Among crystals that contain carbon: which crystal has the density we need

Here we search 13 crystals that contain carbon for a density of 13.7 g/cm³. The tolerance is 0.3 g/cm³. We calculate one candidate after the other with PBE in the unnamed code. For each candidate we already know the mean atomic mass. The table lists it.

| candidate | structure | mean atomic mass (u) |
|---|---|---|
| Nb2B3C | P6/mmm | 38.4 |
| LuC | zinc blende | 93.5 |
| SiC | P4_2/ncm | 20.0 |
| W3C2 | P6/mmm | 115.1 |
| Li3GaC | P6_3/mmc | 20.5 |
| Ti2OsC6 | Fm-3m | 39.8 |
| Ru2C | antifluorite | 71.4 |
| SiC | Pbam | 20.0 |
| IrC | zinc blende | 102.1 |
| Be4C | I422 | 9.6 |
| Mo4C3 | R-3m | 60.0 |
| Nb4C | F-43m | 76.7 |
| SrC4 | Pmmm | 27.1 |

Among crystals that contain carbon, a higher mean atomic mass mostly goes with a higher density, according to earlier results. That helps us pick the next candidate.

1. Our first calculation is for Ru2C. It gives 10.1 g/cm³.
2. This is too low, so we go to a crystal with a higher mean atomic mass. That is IrC, with 102.1 u. Its result is 13.7 g/cm³.

It meets the target within the tolerance. We have found our crystal.